We look for an elastic constant C12 of 45 GPa, to within 4 GPa, among 13 crystals of space group R-3m, calculating the candidates one by one with PBE in the unnamed code. For each candidate, the mean nearest-neighbour distance is available from previous calculations and is listed below.

```
candidate   mean nearest-neighbour distance (Å)
FePd                                       2.68
Sc5PN4                                     2.27
Sn2SeS                                     2.96
ZrGeN2                                     2.30
InAlN2                                     2.16
Al2AsP                                     2.57
As                                         2.55
SiC                                        1.76
NaBiTe2                                    3.20
Y3In2N5                                    2.41
TiNbAl2Ru4                                 2.64
Li2MgZnAg4                                 2.73
CdPbS2                                     2.83
```

To choose the next candidate, we rely on a trend seen in earlier results for crystals of space group R-3m: a larger mean nearest-neighbour distance mostly comes with a lower elastic constant C12. Starting with InAlN2, we get 128 GPa. Too high, so we move to a larger mean nearest-neighbour distance and try Sn2SeS (2.96 Å). Its result is 27 GPa. Drawing a straight line through the last two points, we expect the target at a mean nearest-neighbour distance of roughly 2.82 Å. CdPbS2, with 2.83 Å, is nearest among those left. Its result is 48 GPa. Its value matches the target of 45 GPa within the tolerance, so this is the crystal the search was meant to find.